Finding a crystal with a given maximum zone-centre phonon frequency without LO shift among crystals of space group P3m1 that contain sulfur

Take 8 crystals of space group P3m1 that contain sulfur. We look for a maximum zone-centre phonon frequency without LO shift of 317 cm⁻¹, with a tolerance of 20 cm⁻¹. We calculate one crystal after another with SevenNet-l3i5 in SevenNet.

Each candidate comes with a known mean atomic mass. The table shows these values.

```
candidate	mean atomic mass (u)
LiInS2	46
LiBS2	20
CaBe2CS	20
LiGaS2	35
Mg6TeS5	36
Zn2CdHg3S6	86
K2Ge2CS	45
LiAlS2	25
```

For crystals of space group P3m1 that contain sulfur, a higher mean atomic mass mostly goes with a lower maximum zone-centre phonon frequency without LO shift. That is what earlier results show. So it guides which candidate we pick. We calculate K2Ge2CS first and get 528 cm⁻¹. The result is too high, so the next mean atomic mass should be higher. Zn2CdHg3S6 has 86 u. It gives 304 cm⁻¹. That is close enough to the target. This crystal is the one, and it took two runs to find.